Matching a target elastic constant C33 within crystals of four elements

Task: among 11 crystals of four elements, find one with an elastic constant C33 of 238 GPa, within 8 GPa. I compute one candidate at a time, using PBEsol in GPAW 26.7.0. The mean nearest-neighbour distance of every candidate is already known from earlier calculations. I list them here.

| candidate | mean nearest-neighbour distance (Å) |
|---|---|
| VMo2SiC4 (P3m1) | 1.9567 |
| AlIn2AsP2 (P3m1) | 2.4726 |
| MgZnAsI (P3m1) | 2.5150 |
| CsBa2AsBr2 (P-6m2) | 3.3792 |
| TiMo2SiC4 (P3m1) | 1.9750 |
| CsSn2AsBr2 (P-6m2) | 3.1376 |
| Cd6TeSe3S2 (P3m1) | 2.5920 |
| ScSnSe2I (I-4m2) | 2.7349 |
| KLaZr2O6 (P4/mmm) | 2.2118 |
| CaZrSeO2 (P4/mmm) | 2.3444 |
| BaSrZnAs2 (P3m1) | 2.8613 |

Among crystals of four elements, a larger mean nearest-neighbour distance has mostly gone with a lower elastic constant C33 in earlier results. This guides my choice.

1. I begin with ScSnSe2I and get an elastic constant C33 of 76 GPa.
2. Too low a result was obtained, and the next candidate, TiMo2SiC4, was picked for its smaller mean nearest-neighbour distance of 1.9750 Å. Its result is 234 GPa.

This is the crystal I was looking for.